Calculations with MS2 in GPAW, one candidate at a time, are to find which of 10 crystals that contain aluminium has a formation energy of -0.4360 eV/atom within 0.0500 eV/atom. Earlier calculations give the volume per atom of each candidate, as listed in the table below.

```json
[
  {"candidate": "LiAlGe", "structure": "half-Heusler", "volume per atom (Å³)": 17.78},
  {"candidate": "Al2CdTe4", "structure": "I-4", "volume per atom (Å³)": 32.34},
  {"candidate": "AlGaInAsP2", "structure": "Pmm2", "volume per atom (Å³)": 22.91},
  {"candidate": "AlGaAg2S4", "structure": "I-4", "volume per atom (Å³)": 21.49},
  {"candidate": "Al2InSb2As", "structure": "P3m1", "volume per atom (Å³)": 28.81},
  {"candidate": "Al4Sb2AsP", "structure": "I-42m", "volume per atom (Å³)": 25.26},
  {"candidate": "YScAl2N4", "structure": "P4mm", "volume per atom (Å³)": 11.01},
  {"candidate": "AlSb", "structure": "wurtzite", "volume per atom (Å³)": 29.26},
  {"candidate": "GaAlP2", "structure": "R3m", "volume per atom (Å³)": 20.62},
  {"candidate": "AlN", "structure": "wurtzite", "volume per atom (Å³)": 10.46}
]
```

Earlier results for crystals that contain aluminium show that those with a larger volume per atom mostly have a higher formation energy. The choice of candidate follows this rule.

Starting with AlN, the result is -1.4775 eV/atom. The result is too low, which points to a larger volume per atom. The next candidate is therefore AlSb, with a volume per atom of 29.26 Å³, and it gives -0.2309 eV/atom. Drawn through the last two results, a straight line meets the target at a volume per atom of about 26.17 Å³. Nearest among those left is Al4Sb2AsP, at 25.26 Å³. It yields -0.4055 eV/atom. The crystal sought is thus found, its value meeting the target of -0.4360 eV/atom within the tolerance.